**Finding the strain along [001] under uniaxial stress at which Ga2InN3 (I-4m2) reaches a target band gap**

At which strain along [001] under uniaxial stress does the band gap of Ga2InN3 (I-4m2) reach 2.377 eV, within 0.007 eV? This question is answered by calculations with PBE0@PBE in GPAW. Structural relaxation was carried out beforehand, with PBEsol. Each run must use one of the following settings: -2, -1, 0, +1 and +2 %.

We begin at 0 % and obtain 2.424 eV. The result exceeds the target. With only one run, the direction is not yet known, so +2 % is tried next, giving 2.353 eV.

From the last two runs, a linear estimate gives about +1.3 %. The next run is made at +1 %, the setting closest to it, with the result 2.390 eV. Although the target of 2.377 eV lies between the results for +1 % and +2 %, which are adjacent among the available settings, neither is close enough. Setting +1 % comes closest, with 2.390 eV. Interpolating linearly, the target would be reached at about +1.4 %.